**Screening crystals that contain gallium by transverse speed of sound**

We search among 12 crystals that contain gallium for one with a transverse speed of sound of 3.05 km/s within 0.05 km/s, computing one candidate at a time with r2SCAN in GPAW.

The table below lists the volume per atom of each candidate from earlier calculations.

| candidate | structure | volume per atom (Å³) |
|---|---|---|
| Ga3SbP2 | P3m1 | 23.1 |
| AlGaInP3 | P3m1 | 22.2 |
| GaAgSe2 | I-42d | 24.9 |
| GaCuS2 | I-42d | 18.8 |
| MnGaCo2 | Heusler | 11.5 |
| AlGa3Sb4 | P-43m | 28.9 |
| Li2Ga2TeSe3 | C2 | 25.0 |
| GaSb | zinc blende | 28.7 |
| MnGa2 | P4/mmm | 16.3 |
| LiGaGe | half-Heusler | 17.7 |
| Ga2CdSiAs4 | I-42m | 23.4 |
| AlGaCu | half-Heusler | 15.7 |

Among crystals that contain gallium, a larger volume per atom has mostly gone together with a lower transverse speed of sound in earlier results, and the search makes use of this.

Candidate one is GaAgSe2, which yields 1.66 km/s. The result lies below the target. We move to a smaller volume per atom and choose MnGaCo2 (11.5 Å³), which yields 3.41 km/s. Drawing a straight line through the last two results, we expect the target at a volume per atom of about 14.3 Å³. The nearest candidate left is AlGaCu (15.7 Å³), which yields 3.02 km/s. This crystal matches the target of 3.05 km/s, and the search stops after three runs.